## A crystal with the wanted band gap among crystals of space group Pm that contain sulfur

The task here is to pick out, from 9 crystals of space group Pm that contain sulfur, one with a band gap of 0.501 eV to within 0.070 eV. The band gap is calculated one crystal after another, using PBEsol in GPAW.

Here is the formation energy for each candidate, taken from earlier calculations.

| candidate | formation energy (eV/atom) |
|---|---|
| HgPb3SeS3 | -0.3395 |
| TaWTe3S | -0.3593 |
| Mg2Zn2Te3S | -0.6329 |
| Hg4SeS3 | -0.2190 |
| Y2Au2S3O | -1.4725 |
| Cd4SeS3 | -0.6186 |
| MgZn3S4 | -0.9666 |
| Al2In2SeS3 | -0.6500 |
| Zn4SeS3 | -0.7791 |

Past results on crystals of space group Pm that contain sulfur point one way. A higher formation energy usually comes with a smaller band gap, and that helps decide what to try.

The first run is for TaWTe3S: 0.000 eV. Too low. Going to a lower formation energy, I picked Mg2Zn2Te3S (-0.6329 eV/atom), which gives 0.527 eV. This crystal fits the target of 0.501 eV. The search ends here.